### Which of the films with (11-20) faces has the wanted electron affinity

The question is which of these 15 films with (11-20) faces has an electron affinity of 4.252 eV, within 0.100 eV. The electron affinity is calculated with HSE06@PBE in GPAW, one candidate at a time. All geometries come from an earlier relaxation with r2SCAN. Earlier calculations give the band gap for every candidate, listed below.

| candidate | crystal structure | film | band gap (eV) |
|---|---|---|---|
| CdPbSeS(11-20) | R3m | 8.1 Å | 2.2 |
| Al2SbP(11-20) | P3m1 | 6.1 Å | 1.2 |
| NaCNO(11-20) | R3m | 6.9 Å | 5.9 |
| CaClF(11-20) | P6_3/mmc | 3.9 Å | 7.4 |
| AlBPN(11-20) | P3m1 | 6.3 Å | 2.8 |
| La2SO2(11-20) | P-3m1 | 4.0 Å | 3.9 |
| GaInP2(11-20) | R3m | 8.0 Å | 2.0 |
| AlInSbP(11-20) | R3m | 8.5 Å | 1.7 |
| Al2CO(11-20) | P-6m2 | 8.6 Å | 3.3 |
| Cs2PtC2(11-20) | P-3m1 | 5.8 Å | 1.2 |
| MgHgTeSe(11-20) | R3m | 6.7 Å | 2.2 |
| RbYS2(11-20) | R-3m | 6.1 Å | 3.0 |
| Cs3BrCl2(11-20) | P-3m1 | 9.9 Å | 5.0 |
| AlGaAsP(11-20) | P3m1 | 3.9 Å | 2.7 |
| AlInAsP(11-20) | P3m1 | 8.2 Å | 2.4 |

Earlier results for films with (11-20) faces show that those with a larger band gap mostly have a smaller electron affinity. That guides the choice of the next candidate. The search begins with GaInP2(11-20), which gives 3.683 eV. To bring the value up, the next candidate has a smaller band gap: Al2SbP(11-20) (1.2 eV). The result is 4.277 eV. That is within the tolerance, so this crystal is the one being looked for.